I ask at which biaxial strain in the (0001) plane the band gap of AlGaIn2O6 (R3) reaches 1.54 eV, within 0.02 eV, and answer it with LDA calculations in CP2K. The structures used here had been relaxed beforehand with PBE, not with the method of the calculations themselves. The available settings are limited to -1.2, 0, +1.2 and +2.4 %. No other settings can be run.

Beginning with 0 %, I get 1.70 eV. This lies too high, but from one point I cannot tell which way the setting should move. A second run at +2.4 % gives 1.37 eV.

On a straight line through the last two runs the target lies at about +1.2 %, so I go to +1.2 %, the nearest setting on offer. It gives 1.54 eV. With this value inside the tolerance, the search is complete after three runs.

All runs mentioned above appear in the following table in the order of their making.

| strain (%) | band gap (eV) |
|---|---|
| 0 | 1.70 |
| 2.4 | 1.37 |
| 1.2 | 1.54 |